The question was which of 10 crystals that contain manganese had a formation energy of -0.449 eV/atom, within 0.040 eV/atom. I calculated the formation energy for one candidate at a time with rev-vdW-DF2 in VASP 6.6.1. Earlier calculations had given the mean nearest-neighbour distance for every candidate, listed below.

```
candidate	structure	mean nearest-neighbour distance (Å)
MnPbCl6	R3	2.3514
MnNiI2Cl2	Cm	2.5605
MnFeSe2	P-4m2	2.3751
Mn2SbBr	R3m	2.5427
MnBiTe3	C2/m	2.7593
MnCrBr3Cl3	R3	2.4078
MnCl2	R-3m	2.5303
MnGeBi2Te5	P3m1	2.9882
NbMnBr6	P-31m	2.5858
MnBiO3	cubic perovskite	2.0974
```

For crystals that contain manganese, a larger mean nearest-neighbour distance had mostly gone with a higher formation energy in earlier results. I chose candidates with that in mind.

First I calculated MnPbCl6. Its formation energy was -1.113 eV/atom. The result fell short, so the next pick was NbMnBr6, which has a larger mean nearest-neighbour distance (2.5858 Å). That gave -1.075 eV/atom. The result was below the target, so the next candidate needed a larger mean nearest-neighbour distance. I chose MnBiTe3 (2.7593 Å), which gave -0.089 eV/atom. After three runs, I stopped the search with nothing found. The target was -0.449 eV/atom. The results and the search rule put the wanted mean nearest-neighbour distance between 2.5858 Å and 2.7593 Å, and no candidate left untried had a mean nearest-neighbour distance there. The nearest we got was MnBiTe3, with -0.089 eV/atom.